# A target minimum direct gap among crystals that contain aluminium

Among 12 crystals that contain aluminium I want to find one with a minimum direct gap of 1.68 eV, within 0.05 eV. The minimum direct gap is computed with PBE+D4 in CP2K for one candidate after another.

For each candidate the volume per atom is already available from earlier calculations. I list them here.

```
candidate    structure  volume per atom (Å³)
AlGa2InAs4       P-4m2                24.276
Al2GaInN4           Cm                11.949
GaAlAs2          P-4m2                22.880
AlGa3As2P2          Cm                21.529
Al3SbAsP            Cm                23.802
AlInSbAs          Pmm2                28.740
Sr2AlSbO6        Fm-3m                12.186
AlGa2Sb2P        I-4m2                25.885
Al5In2Sb5P2         Cm                27.797
AlGa2InAs4         R3m                24.359
Al2Se3              R3                24.328
AlGa4As3P2         R3m                21.768
```

Earlier results tell me that, for crystals that contain aluminium, the minimum direct gap mostly goes down when the volume per atom goes up. This guides which candidate I try next.

The first candidate is AlGa2InAs4 (R3m). It gives 0.17 eV. That is too low, so I turn to a crystal with a smaller volume per atom: Al2GaInN4, at 11.949 Å³. It gives 1.68 eV. This is near enough to 1.68 eV, and I take this crystal as the one sought.